Calculations at the PBE+D3(BJ) level in VASP were used to locate the biaxial strain in the (100) plane at which W2Se3S (Cm) attains a volume per atom of 20.1 Å³, to within 0.1 Å³. Runs can be carried out only at -3, -1.5, 0, +1.5 and +3 %, with no intermediate settings.

We began at 0 %, which yields 19.3 Å³. It is known that stretching a crystal usually gives it more volume. As the value reached so far is too low, the search moves to the side this points to, where +1.5 % gives 19.7 Å³.

According to a linear estimate from the last two runs, the target is reached at about +3.0 %. At +3 %, the closest available setting, we find 20.1 Å³. With this result inside the tolerance, the search stops, having taken three runs in total.